At what biaxial strain in the (001) plane does the mean nearest-neighbour distance of Fe2Co2NiPt (P4mm) come to 2.476 Å, within 0.001 Å? Calculations with SevenNet-0 in SevenNet will settle this. We should keep in mind that runs can only be made at the following settings: 0, +1.2, +2.4 and +3.6 %.

At +1.2 %, the starting point, the result is 2.472 Å.

The value so far is too low. Since stretching a crystal usually moves its atoms apart, the next setting should lie on the side this indicates, and so we take +2.4 %, which gives 2.476 Å. That meets the tolerance, and we can stop after two runs.